Here's the question: at which biaxial strain in the (0001) plane does the density of ScInN2 (R-3m) reach 6.924 g/cm³, to within 0.020 g/cm³? We answer it with LDA calculations in SIESTA. Before guessing, remember that the setting can only be -3.6, -2.4, -1.2 and 0 %, because those are the runs we are able to do.

Our first run is at 0 %, and it returns 6.685 g/cm³. With the value too low, and given that stretching a crystal usually lowers its density, the next setting to try is -1.2 %. It gives 6.800 g/cm³. If the change were linear, the target would be at about -2.5 %. Nearest to that is -2.4 %, and the run there gives 6.918 g/cm³. So we are within the tolerance of the target and can stop here.